# Candidates from crystals of three elements with a target formation energy

The aim is to find, among 13 crystals of three elements, one with a formation energy of -2.2623 eV/atom, within 0.1000 eV/atom. Candidates are calculated one by one with HSE06 in the unnamed code.

From earlier calculations, the mean nearest-neighbour distance values are as follows.

| candidate | structure | mean nearest-neighbour distance (Å) |
|---|---|---|
| Hf3Ta5N8 | Amm2 | 2.21 |
| CuGe2As3 | Cc | 2.38 |
| Zn5Te2Se3 | R3m | 2.50 |
| V6CN2 | P-31m | 1.97 |
| LaGaO3 | R-3c | 2.06 |
| BaW2Se6 | C2/m | 2.54 |
| NbRuGe | P-6m2 | 2.59 |
| ScInO3 | Pmn2_1 | 2.14 |
| CsPbBr3 | Pnma | 3.13 |
| Pd3RuSi8 | Pm-3m | 2.44 |
| SrNiF6 | R-3m | 1.88 |
| Ag2SiTe3 | Cmc2_1 | 2.59 |
| AlGaS5 | I-4 | 2.30 |

The choice follows a trend seen in earlier results for crystals of three elements: where the mean nearest-neighbour distance is larger, the formation energy is mostly higher.

The first candidate is AlGaS5, with a calculated formation energy of -0.5172 eV/atom. To bring the value down, SrNiF6 is taken next, with a smaller mean nearest-neighbour distance of 1.88 Å. It gives -2.5817 eV/atom. Joining the last two results by a straight line, the target corresponds to a mean nearest-neighbour distance near 1.94 Å. Next is V6CN2, at 1.97 Å, giving -0.9539 eV/atom. After three runs, no match was found. The results so far and the rule that guided the search place the wanted mean nearest-neighbour distance between 1.88 Å and 1.97 Å, and no untried candidate falls in that range. The closest result was that of SrNiF6, at -2.5817 eV/atom.